How I picked one of the crystals of space group C2/m that contain oxygen for its minimum direct gap

I searched 9 crystals of space group C2/m that contain oxygen for a minimum direct gap of 5.0 eV, with a tolerance of 0.1 eV, calculating one candidate at a time with PBE in CP2K 2026.2. The structures were relaxed beforehand with LDA, not with the method used for these values. I started from the mean atomic mass, which is known for all candidates:

| candidate | mean atomic mass (u) |
|---|---|
| CdSnO3 | 55.8 |
| Li3AlGa2O6 | 23.6 |
| Li2TaSbO6 | 41.3 |
| VCd2AsO7 | 42.1 |
| Ti3SnO8 | 32.5 |
| ZrTi3O8 | 30.2 |
| ScInCu2O4 | 43.9 |
| Li2TaNbO6 | 38.4 |
| Li2TaVO6 | 34.2 |

In earlier results for crystals of space group C2/m that contain oxygen, the ones with a higher mean atomic mass mostly had a smaller minimum direct gap, which is what I used here.

I started with ScInCu2O4, which gives 1.2 eV. The value is too low, so Li3AlGa2O6 is tried next for its lower mean atomic mass of 23.6 u. It gives 5.0 eV. This is the one, and the search ends here.